For HfTe2 (CdI2 type), the question is which pressure yields a volume per atom of 27.566 Å³ within 0.200 Å³. Calculations with LDA, carried out in Quantum ESPRESSO, provide the answer. No settings other than 0, 2, 4, 6 and 8 GPa were considered in the runs.

At 2 GPa, the initial run returns 26.377 Å³. The current value is too low, and the physics offers a clear guide here: pressure lowers the volume per atom. Following this, the search turns to 0 GPa, where the value is 27.606 Å³.

The value falls within the tolerance, and the search stops here, having used two runs. To reach exactly 27.566 Å³, an interpolation between the runs suggests a setting of about 0.07 GPa.